### Finding the share of Zr replaced by Nb that gives ZrN (rock salt) a chosen volume per atom

This search looks for the share of Zr replaced by Nb that gives ZrN (rock salt) a volume per atom of 10.64 Å³. The tolerance is 0.06 Å³. Each run uses PBEsol in the unnamed plane-wave code. The search is limited to 0, 25, 50, 75 and 100 %. Runs cannot be made at any other setting.

At 50 %, the first calculation gives 11.13 Å³. That is too high. The direction is not yet known. A second run goes at 25 %. It gives 11.46 Å³. Wrong direction. The next run goes to the other side, at 75 %. It gives 10.81 Å³. The last step went the right way. It did not go far enough. The next run is at 100 %. It gives 10.50 Å³. No available setting reaches 10.64 Å³ within the tolerance. The target lies between the results of 75 % and 100 %, which are neighbours. Of these, 100 % is closer, at 10.50 Å³. The line joining the two results meets the target at about 89 %.